The question here is which biaxial strain in the (100) plane gives AlIn2N3 (Cmc2_1) a volume per atom of 14.300 Å³, within 0.030 Å³, and we settled it with SevenNet-0 calculations in SevenNet. Calculations are available only at 0, +0.75, +1.5 and +2.25 %, so the answer is limited to these settings.

At 0 %, the starting point, the result is 14.085 Å³. The value so far is too low, and since stretching a crystal usually gives it more volume, the next run moved to +0.75 %, which gave 14.217 Å³.

From a straight line through the two latest points, the target should lie at about +1.22 %. The closest setting, +1.5 %, gives 14.354 Å³. Between the neighbouring settings +0.75 % and +1.5 % the result crosses the target of 14.300 Å³, but neither lies within the tolerance, so no available setting fits. Of the two, +1.5 % comes closest with 14.354 Å³, and a linear estimate puts the target at about +1.20 %.